# Selecting a crystal by maximum atomic spin moment among crystals that contain vanadium

Which of 13 crystals that contain vanadium has a maximum atomic spin moment of 0.6 μB, within 0.1 μB? The maximum atomic spin moment is calculated with optB88-vdW in VASP, one candidate at a time. The crystal structures had been relaxed with PBEsol before these calculations.

For the candidates, earlier calculations provide the density of states near the Fermi level listed here.

```
candidate,DOS within 0.2 eV of the Fermi level (states/eV per atom)
VSbO4 (I-4m2),0.34
VCo2 (Immm),1.45
V2CoNiSi2 (P-4m2),1.07
VNF (Cmmm),0.37
NbVO4 (I-4m2),0.55
NbVO4 (Cmmm),0.55
SrVBi2 (I4/mmm),0.55
Hf2VRu3Si3 (Amm2),0.63
VAu2 (Immm),1.08
VMnB2 (Amm2),0.70
V2MnFe (P4/mmm),0.95
LaYV2O6 (P-3m1),0.46
SrVSb2 (I4/mmm),0.66
```

Among crystals that contain vanadium, a higher density of states near the Fermi level has mostly gone with a smaller maximum atomic spin moment in earlier results. The search uses this as a guide.

The first candidate is VSbO4, with a maximum atomic spin moment of 1.6 μB. Too high. Next comes VMnB2, whose density of states near the Fermi level is higher at 0.70 states/eV per atom, and it gives 1.3 μB. Since the result is too high, V2CoNiSi2 is chosen for its higher density of states near the Fermi level (1.07 states/eV per atom). It gives 0.3 μB. The last two results, joined by a straight line, suggest a density of states near the Fermi level near 0.96 states/eV per atom. Next is V2MnFe (0.95 states/eV per atom), the closest remaining, with 0.6 μB. This is within the tolerance of the target, so this crystal is the one sought.